Finding the strain along a shortest lattice vector under uniaxial stress at which ZrHfSn4S12 (single layer) reaches a given minimum direct gap

Using PBE in GPAW, we search for the strain along a shortest lattice vector under uniaxial stress at which the minimum direct gap of ZrHfSn4S12 (single layer) lies within 0.010 eV of 1.068 eV. We are restricted to the settings 0, +1, +2 and +4 %, and no other runs can be performed.

Starting at 0 %, we find 0.992 eV. The value from the first run, made at an extreme setting, is too low. Because no setting lies further out on that side, the search must turn toward the others, and the next run, with +2 %, gives 1.133 eV. From a linear estimate through the last two runs, the target should lie near +1.1 %. The closest setting on offer is +1 %, which gives 1.065 eV. This falls within the tolerance, and with it the search ends after three runs in all.